This page tracks a search: what biaxial strain in the (010) plane brings the minimum direct gap of HfGe2SnO8 (Cmm2) to 3.3 eV, to within 0.1 eV? The calculations use mBJ in VASP. We take the structures from an earlier relaxation with PBEsol. Only -2.4, -1.2, 0, +1.2 and +2.4 % are available as settings for the runs.

At 0 %, the first calculation yields 3.6 eV. Since the value is too high and one point gives no direction, we add a run at -2.4 %, which yields 4.2 eV. The linear estimate from the last two runs points to about +1.2 %, so we run the nearest setting, +1.2 %, and get 3.3 eV. With this result inside the tolerance, the search is complete.